**Selecting among crystals of four elements by transverse speed of sound**

Calculations with PET-OMat-S in UPET are used to search 8 crystals of four elements for one with a transverse speed of sound of 3.07 km/s, within 0.08 km/s. Only one candidate is calculated at a time.

Values of mean atomic mass, already available for all candidates, are listed here.

```
candidate          mean atomic mass (u)
Y2Pd2SiTe (R3m)                    91.1
Sc2Al2GaN5 (Imm2)                  28.4
ZrHf2TaN4 (Cmmm)                   85.6
Pb3TeSeS (P3m1)                   143.4
SrCaRu2O6 (Fm-3m)                  42.6
YSc2Al3N6 (Cm)                     28.7
Ta3NbAsP3 (Cm)                    100.4
LaSc2FeO6 (R3)                     38.1
```

Earlier results for crystals of four elements show that those with a higher mean atomic mass mostly have a lower transverse speed of sound. This is used to guide the choice of the next candidate.

1. The first candidate is Pb3TeSeS, and its transverse speed of sound is found to be 1.66 km/s.
2. This is too low, so a crystal with a lower mean atomic mass is taken next: ZrHf2TaN4, whose mean atomic mass is 85.6 u. It gives 3.09 km/s.

This crystal meets the target within the tolerance, and no further candidates are examined after two runs.